The question is at which biaxial strain in the (001) plane the band gap of Ru2Si3 (P-4c2) reaches 0.41 eV, within 0.01 eV. We answer it with PBEsol calculations in VASP 6.6.1. The set of possible runs is limited to -0.75, 0, +0.75 and +1.5 %.

At +0.75 %, the first calculation comes out at 0.32 eV.

We're below the target, and from one run we can't see which way to go. The next run, at 0 %, gives 0.37 eV.

A straight line through the last two results hits the target at roughly -0.60 %. The nearest setting to that is -0.75 %, which gives 0.41 eV.

This result is within the tolerance, which ends the search.